The elastic constant C44 of 10 crystals of space group P3m1 that contain carbon is computed candidate by candidate at the PET-MAD-S 1.6 level in UPET until a value of 115.0 GPa within 6.0 GPa is obtained. Earlier calculations provide the formation energy of every candidate, and these values are collected below.

```
candidate   formation energy (eV/atom)
Mo3Si5C8                          0.09
VWCN                             −0.44
ZrTa2SiC4                        −0.19
Si2Sn3C3                          0.72
Nb4P3C                           −0.77
Ta2Nb2CN3                        −1.03
Ti3Ta2NbC6                       −0.91
Nb2Mo2CN3                        −0.70
Si6SnC9                           0.47
Si7PbC8                           0.01
```

Candidates are selected on the basis that, for crystals of space group P3m1 that contain carbon, earlier results mostly link a higher formation energy with a lower elastic constant C44.

The search begins with Mo3Si5C8, for which an elastic constant C44 of 82.4 GPa is calculated.

As the result is too low, Si7PbC8 is calculated next, its formation energy of 0.01 eV/atom being lower. It yields 119.0 GPa.

This result is within the tolerance, so this crystal was identified as the one sought.